Which biaxial strain in the (001) plane gives ScAs (rock salt) the density we want

I ran PBEsol in the unnamed code to find the biaxial strain in the (001) plane at which ScAs (rock salt) reaches a density of 5.14 g/cm³. The tolerance was 0.02 g/cm³. The runs are limited to -2.4, -1.2, 0, +1.2 and +2.4 %.

I started at 0 %. That gives 5.03 g/cm³.

Right now the value is too low. Since stretching a crystal usually lowers its density, I moved to -1.2 %. The value there is 5.13 g/cm³.

This one is within the tolerance. The search is finished.